A formation energy of −0.183 eV/atom, to within 0.040 eV/atom, is sought among 9 crystals that contain niobium. One candidate at a time is calculated with PET-MAD-S 1.6 in UPET. For each candidate, the volume per atom from earlier calculations is given in the table below.

<table>
<tr><th>candidate</th><th>volume per atom (Å³)</th></tr>
<tr><td>Nb3Ge (Cu3Au type)</td><td>17.2</td></tr>
<tr><td>TiNbAl4 (P2)</td><td>16.5</td></tr>
<tr><td>TiNbCN (P3m1)</td><td>10.8</td></tr>
<tr><td>TaNb3C4 (Pm-3m)</td><td>11.3</td></tr>
<tr><td>TiNbN2 (I4_1/amd)</td><td>10.2</td></tr>
<tr><td>ZrNbSiGe (Pmm2)</td><td>17.5</td></tr>
<tr><td>Ta3NbAs4P4 (Cm)</td><td>17.0</td></tr>
<tr><td>HfNbSi (P3m1)</td><td>19.0</td></tr>
<tr><td>TaNb4N5 (I4/m)</td><td>10.9</td></tr>
</table>

In earlier results for crystals that contain niobium, the volume per atom and the formation energy mostly rise together: a larger volume per atom is accompanied by a higher formation energy. The choice of candidates follows this trend.

Starting with TaNb3C4, the result is −0.704 eV/atom. As the value lies below the target, TiNbAl4 is selected, having a larger volume per atom of 16.5 Å³. It gives −0.203 eV/atom. The search is ended here, since this crystal is the one sought. It was found after two runs.